We want to find the pressure at which In (I4/mmm) attains an electron mean free path at 300 K of 10.93 nm, to within 0.07 nm. This is done with a series of calculations using PBEsol in the unnamed plane-wave code. The settings available for the runs are limited to 0, 0.5, 1 and 1.5 GPa.

The first run, at 0 GPa, gives 9.43 nm. With the first setting at the end of the range giving a value that is too low, there is only one direction left in which to look. The search therefore continues with 1 GPa, which yields 10.43 nm.

Drawing a straight line through the two latest results, we expect the target near 1.50 GPa. We therefore run at 1.5 GPa, the closest setting available, and obtain 10.91 nm. With this result inside the tolerance, the search stops, having taken three runs in total.